### Share of Zn replaced by Mg as a control on the entropy at 298 K of ZnS (zinc blende)

We sought the share of Zn replaced by Mg at which the entropy at 298 K of ZnS (zinc blende) reached 29.3 J/(K·mol of atoms) to within 0.2 J/(K·mol of atoms), using PET-OMAD-S calculations in UPET 0.3.1. The search was limited to the settings for which runs were possible, namely 0, 25, 50, 75 and 100 %.

Starting at 75 %, we obtained 27.3 J/(K·mol of atoms). The result fell short of the target. To find the direction, a second run followed at 100 %, which gave 26.3 J/(K·mol of atoms). A straight line through the last two runs reached the target at about 25 %. The nearest available setting was 25 %, which gave 28.8 J/(K·mol of atoms). From a straight line through the last two points, the target lay at about 10 %. The run at 0 %, the nearest setting, gave 29.4 J/(K·mol of atoms). That result lay close enough to the target of 29.3 J/(K·mol of atoms), so no further runs were made.